In this example, the question is at which pressure the band gap of Rb2TaNbO6 (Pmm2) reaches 2.047 eV, within 0.060 eV. To answer it, we run calculations with PBE in SIESTA. In this tutorial, the only settings we can run are 0, 5, 10 and 20 GPa.

To begin, a run at 0 GPa yields 2.222 eV. Because we started at an extreme setting and the result was too high, there is only one direction left to go. Next comes 10 GPa, which gives 1.794 eV. A straight line through the last two runs reaches the target at about 4.1 GPa. The nearest available setting is 5 GPa, which gives 1.936 eV. Here no available setting hits the target. Between 0 GPa and 5 GPa, two neighbours, the results fall on either side of 2.047 eV, and both miss the tolerance. The nearest result comes from 5 GPa: 1.936 eV. A straight-line estimate puts the target at about 3.1 GPa.